Which of 10 crystals that contain cobalt has a product of resistivity and mean free path of 6.796 ×10⁻¹⁶ Ω m², within 0.200 ×10⁻¹⁶ Ω m²? Each candidate is calculated in turn. The calculations use PBE in GPAW 26.7.0. For each candidate, the Fermi velocity is known from previous calculations. The table collects these values.

\begin{tabular}{lrr}
\hline
candidate & structure & mean Fermi velocity (×10⁵ m/s) \\
\hline
CoAs & NiAs type & 4.47 \\
Al2CoRu & Heusler & 4.59 \\
Al2CoCu & Heusler & 5.37 \\
Co2AgSn & Heusler & 2.73 \\
Al3Co & P4/mmm & 5.78 \\
CoCu & WC type & 3.28 \\
AlCoPt & P3m1 & 2.89 \\
Co2Si & antifluorite & 2.97 \\
Co2Cu & CdI2 type & 3.98 \\
CoIr & R-3m & 3.83 \\
\hline
\end{tabular}

Earlier results cover crystals that contain cobalt. In them, a larger product of resistivity and mean free path usually accompanies a higher Fermi velocity. That trend guides which candidate comes next. AlCoPt is calculated first. Its product of resistivity and mean free path is 9.616 ×10⁻¹⁶ Ω m². That is too high. The next candidate has a lower Fermi velocity. It is Co2AgSn, with a Fermi velocity of 2.73 ×10⁵ m/s. It gives 6.954 ×10⁻¹⁶ Ω m². That is the crystal looked for. No further candidates are needed.